# Finding the biaxial strain in the (111) plane that gives BaHfAl4 (F-43m) a target density

We look for the biaxial strain in the (111) plane at which BaHfAl4 (F-43m) has a density of 5.440 g/cm³, within 0.010 g/cm³, using PBE calculations in GPAW. Calculations are available only at the following settings: -1, 0, +1 and +2 %.

At −1 %, the result is 5.584 g/cm³.

So far the result is too high. It is known that stretching a crystal usually lowers its density. The search therefore continues with +1 % and obtains 5.467 g/cm³.

The direction was right, the step too small. A run at +2 %, further on, gives 5.404 g/cm³.

Neither +1 % nor +2 % gives a result within the tolerance, although the target of 5.440 g/cm³ falls between them and no setting lies in between. Of the two, +1 % comes closer, with 5.467 g/cm³. A straight line through both results meets the target at roughly +1.4 %.